A search over share of Sr replaced by Ba for a target maximum zone-centre vibration frequency in Sr2BrN (R-3m)

This protocol describes a search for the share of Sr replaced by Ba at which the maximum zone-centre vibration frequency of Sr2BrN (R-3m) equals 397.2 cm⁻¹ within 2.0 cm⁻¹. All runs use PBEsol in VASP. The runs can only be carried out at the following settings: 0, 25, 50, 75 and 100 %.

We start at 75 % and obtain 368.2 cm⁻¹.

This is too low, and one point alone does not tell us which way to move. The second run, at 100 %, gives 347.6 cm⁻¹.

The last two runs, joined by a straight line, point to roughly 40 %. At 50 %, the nearest setting available, the result is 386.0 cm⁻¹.

A straight line through the two latest points gives about 35 %. We run the nearest available setting, 25 %, and get 389.1 cm⁻¹.

Right direction, not far enough. A run at 0 % gives 397.5 cm⁻¹.

This lies within the tolerance around the target of 397.2 cm⁻¹, so the search ends after five runs.